At which share of Br replaced by I does the volume per atom of CsPbBr3 (cubic perovskite) reach 51.28 Å³, within 0.60 Å³? We answer this with calculations using MACE-MPA-0 in MACE. One practical point before we go on: calculations can be done only at 0, 33.3, 66.7 and 100 %.

Our first run is at 0 %. It gives 43.48 Å³. Here is what we know so far: the first run used the end of the range, and its value is too low. The remaining settings all lie on one side of it. Trying 33.3 % next, we get 46.45 Å³. A linear estimate based on the last two runs points to about 87 %. At 100 %, the nearest available setting, the result is 52.67 Å³. Since the results at 33.3 % and 100 % are on either side of the target, we pick 66.7 %, between the two. This gives 49.55 Å³. So the search ends without a match. The target, 51.28 Å³, lies between the results of the neighbouring settings 66.7 % and 100 %, and neither is close enough. Of the two, 100 % comes closest with 52.67 Å³. If we join the two results with a straight line, it crosses the target at about 85 %.